# The share of Cd replaced by Mg at which CdO (rock salt) reaches a target volume per atom

For CdO (rock salt), we search for the share of Cd replaced by Mg that gives a volume per atom of 10.5 Å³ within 0.2 Å³. The calculations use PET-MAD-S 1.6 in UPET 0.3.1. Only the settings 0, 25, 50, 75 and 100 % are open to calculation.

A first calculation at 50 % gives 11.5 Å³.

The value is too high. With only one run we cannot tell the direction, so we try 100 % as well and obtain 9.3 Å³.

Drawing a straight line through the last two results, we expect the target at about 73 %. The nearest setting, 75 %, yields 10.6 Å³.

The result meets the target within the tolerance, and the search stops after three runs.

The table below lists every run described above in the order in which it was made.

| share replaced (%) | volume per atom (Å³) |
|---|---|
| 50 | 11.5 |
| 100 | 9.3 |
| 75 | 10.6 |